# Screening films with (100) faces for a target ionisation energy

I was looking for one among 11 films with (100) faces with an ionisation energy of 6.3 eV, to within 0.1 eV. Each candidate was calculated in turn in SIESTA using LDA. Before these runs, the structures had already been relaxed with PBEsol. The band gap of each candidate was already known from earlier calculations:

| candidate | crystal structure | film | band gap (eV) |
|---|---|---|---|
| Mg3Zn2O5(100) | C2/m | 17.3 Å | 0.3 |
| Cd3Hg2Se5(100) | I-4m2 | 8.7 Å | 1.1 |
| CsHF2(100) | I4/mcm | 9.2 Å | 6.5 |
| ZrO2(100) | P4_2/nmc | 5.4 Å | 2.5 |
| NbGaO4(100) | C2/m | 6.0 Å | 3.6 |
| YAgTe2(100) | P-42_1m | 6.9 Å | 1.3 |
| AlGaInAs3(100) | Imm2 | 8.2 Å | 1.0 |
| Li3SbO4(100) | I4/mmm | 8.3 Å | 1.9 |
| Si3GeC2(100) | Imm2 | 9.4 Å | 0.5 |
| TaNO(100) | C2/m | 12.4 Å | 2.1 |
| Ga3AsN2(100) | Imm2 | 5.1 Å | 0.9 |

In earlier results for films with (100) faces, the ionisation energy was mostly higher when the band gap was larger, which I used to pick the next candidate.

First I calculated Cd3Hg2Se5(100). Its ionisation energy was 5.8 eV.

Since the value was too low, I went for Li3SbO4(100), with a larger band gap of 1.9 eV. It came out at 6.3 eV.

That was within the tolerance of the target, so this crystal was the one I was looking for.